The aim here is to find the biaxial strain in the (110) plane at which the band gap of Al5As2P3 (I-4m2) comes to 1.123 eV, within 0.009 eV. Each step is a PBEsol calculation run in the unnamed code. Calculations are available only at -2.25, -1.5, -0.75 and 0 %, so the answer has to be one of these settings.

At 0 %, the starting point, the result is 1.310 eV. Starting from the end of the range gave a value that was too high. That leaves settings on one side only. With -1.5 % the result is 1.190 eV.

The linear estimate from the last two runs is about -2.34 %. The nearest setting we can use is -2.25 %, giving 1.127 eV. The result is therefore acceptable and no further runs are needed.